Search over pressure for the target Debye temperature of Au (fcc)

The goal is the pressure that brings the Debye temperature of Au (fcc) to 133 K, with a tolerance of 2 K. The runs use PET-OMAD-S in UPET 0.3.1. We can run calculations only at 0, 3, 6 and 12 GPa.

At 0 GPa, the first calculation yields 126 K. The opening run at the extreme setting falls short of the target. This leaves settings on one side only, and 3 GPa comes next, with a result of 138 K. Both neighbouring settings, 0 GPa and 3 GPa, miss the tolerance, although their results lie on either side of the target of 133 K. Of the two, 3 GPa is closer, with 138 K. A linear estimate puts the target at about 1.8 GPa.